## Adjusting thickness of a film with (11-20) faces to reach a target mean nearest-neighbour distance in GaBPN (R3m)

At which thickness of a film with (11-20) faces does GaBPN (R3m) have a mean nearest-neighbour distance of 1.7108 Å, to within 0.0020 Å? Calculations with PBE in VASP are used to answer this. We can run the calculations at 4.8, 6.4, 8 and 9.6 Å, and at no other settings.

The first run, at 4.8 Å, gives 1.7016 Å.

Too low at the extreme setting means the remaining settings are all on one side. The next run uses 6.4 Å and returns 1.7117 Å.

After two runs, 6.4 Å gives 1.7117 Å, which is close enough to 1.7108 Å.